Locating a target density for PtS (P4_2/mmc) by scanning the share of Pt replaced by Pd

This work finds, by PET-OMat-S calculations with UPET, the share of Pt replaced by Pd for which the density of PtS (P4_2/mmc) equals 9.987 g/cm³ to within 0.200 g/cm³. Runs are available at 0, 25, 50, 75 and 100 % and at no intermediate values.

A first calculation at 50 % returns 7.918 g/cm³. This is too low, and one run does not indicate the direction, so a second run at 0 % follows. It gives 9.917 g/cm³. Since this matches the target of 9.987 g/cm³ within the tolerance, no further runs are needed.